**Crystals that contain indium and their band gaps: finding a match**

We have 12 crystals that contain indium and want one whose band gap is 1.683 eV, plus or minus 0.070 eV. One candidate at a time, we calculate it with r2SCAN+rVV10 in VASP 6.6.1. The structures weren't relaxed again. They had been relaxed with PBE before.

We start with the mean atomic mass, which is known for all of them.

| candidate | structure | mean atomic mass (u) |
|---|---|---|
| InAlN2 | Pmc2_1 | 42 |
| LiInSe2 | Pna2_1 | 70 |
| Mg2InTlH6 | P4/mmm | 37 |
| ScInS3 | Cm | 51 |
| InGeBiTe4 | I-4m2 | 130 |
| LiMg2In2Ir3 | P-4m2 | 108 |
| In2CdO4 | spinel | 58 |
| Al2In3As5 | Imm2 | 77 |
| Sc2In3N5 | R-3m | 50 |
| AlGa2InAs2N2 | P3m1 | 57 |
| AlGa3InAs5 | R3m | 73 |
| In3Au5O4 | C2/m | 116 |

We can lean on what is known for crystals that contain indium. There, those with a higher mean atomic mass have mostly shown a smaller band gap, and this guides the choice. Let's begin with LiMg2In2Ir3. Its band gap is 0.000 eV. The value is below the target, so we move to InAlN2, with its lower mean atomic mass of 42 u. It gives 1.647 eV. This result falls within the tolerance, which makes this crystal the one being looked for.